**Controlling the lattice parameter a of Ga2SbP (P-4m2) by share of Sb replaced by As**

For Ga2SbP (P-4m2), we seek the share of Sb replaced by As at which the lattice parameter a comes to 5.78 Å within 0.01 Å, using r2SCAN calculations in the unnamed code. Calculations are available only at 0, 33.3, 66.7 and 100 %, so the answer must be chosen from these settings.

The first run, at 33.3 %, gives 5.71 Å. This is too low, and one run does not show which way to go, so a second run follows at 100 %. It gives 5.56 Å. A linear estimate places the target at about 2 %. At 0 %, the nearest available setting, the result is 5.78 Å. This agrees with the target of 5.78 Å within the tolerance, so the search ends after three runs.